The biaxial strain in the (0001) plane is varied until the calculated density of WMoTeS3 (P3m1) comes within 0.1 g/cm³ of 7.0 g/cm³. All runs use PBE+D3(BJ) in VASP. No settings other than -3, -1.5, 0, +1.5 and +3 % are accessible to calculation.

A first calculation at 0 % gives a value of 7.4 g/cm³. At this stage the result was too high. It is known that stretching a crystal usually lowers its density. Accordingly, the search moved to +3 %, where the calculated value was 7.0 g/cm³. As this is within the tolerance of the target value, no further runs were made. The search required two runs.